The question here is which of 12 crystals that contain sulfur has a minimum direct gap of 0.87 eV to within 0.03 eV. We calculate the minimum direct gap candidate by candidate with RPBE+D3, using VASP. Before the calculations reported here, each structure was relaxed with PBE+D3(BJ).

For guidance we list the known mean atomic mass of each candidate:

```
candidate           mean atomic mass (u)
In2SeS (R3m)                       85.17
SnSeS (C2/m)                       76.58
SnSeS (P3m1)                       76.58
Ga6In2Se5S3 (P3m1)                 71.19
Ga2SeS (P3m1)                      62.62
Al6TeSe2S3 (Cm)                    45.30
Ga6TeSe2S3 (Cm)                    66.67
Sn2SeS3 (P-3m1)                    68.76
Bi2Te2S (R3m)                     141.04
Sn2Se3S (P-3m1)                    84.40
Ga2In2Se3S (P3m1)                  79.76
In6TeSe2S3 (Cm)                    89.22
```

We are guided by earlier results for crystals that contain sulfur, in which a higher mean atomic mass mostly came with a smaller minimum direct gap.

The first candidate is SnSeS (P3m1), with a minimum direct gap of 1.37 eV. The result exceeds the target, which points to a higher mean atomic mass. We therefore take In6TeSe2S3 (89.22 u) and obtain 0.52 eV. From a linear estimate based on the last two results, the target corresponds to a mean atomic mass near 84.02 u. The closest remaining candidate is Sn2Se3S (84.40 u), which yields 0.88 eV. The result falls within the tolerance, so this is the crystal the search was after.